On the choice of biaxial strain in the (001) plane for a given minimum direct gap of K4AgAuSbAs (Cm)

At what biaxial strain in the (001) plane does K4AgAuSbAs (Cm) attain a minimum direct gap of 1.190 eV, to within 0.004 eV? Calculations with PBEsol in GPAW are used to answer this. Calculations are available only at the following settings: -0.75, 0, +0.75 and +1.5 %.

A first calculation is made at 0 % and returns 1.135 eV. The value is too low. Since one run alone does not indicate the direction, a further calculation is performed at +1.5 %. It yields 1.191 eV. With this result inside the tolerance, the search is complete after two runs. An interpolation between runs places the exact value of 1.190 eV at approximately +1.473 %.